Screening crystals of the CsCl type by lattice parameter a

The task is to find, among 10 crystals of the CsCl type, a crystal with a lattice parameter a of 3.0410 Å, to within 0.0300 Å. Each candidate is calculated separately with rSCAN in GPAW.

We start from what is known. The following table lists the mean atomic mass of each candidate.

| candidate | mean atomic mass (u) |
|---|---|
| GaIr | 131.0 |
| HfRu | 139.8 |
| NiO | 37.3 |
| LaZn | 102.1 |
| CuSi | 45.8 |
| YCu | 76.2 |
| MnSi | 41.5 |
| ZrOs | 140.7 |
| VCr | 51.5 |
| YAu | 142.9 |

Earlier results for crystals of the CsCl type show that those with a higher mean atomic mass mostly have a larger lattice parameter a. We use this to guide the choice.

1. We begin with HfRu. Its lattice parameter a comes out as 3.2293 Å.
2. That is too high, so next we pick a crystal with a lower mean atomic mass: GaIr, at 131.0 u. It gives 3.0259 Å.

That value is near enough to the target, and we stop here with this crystal.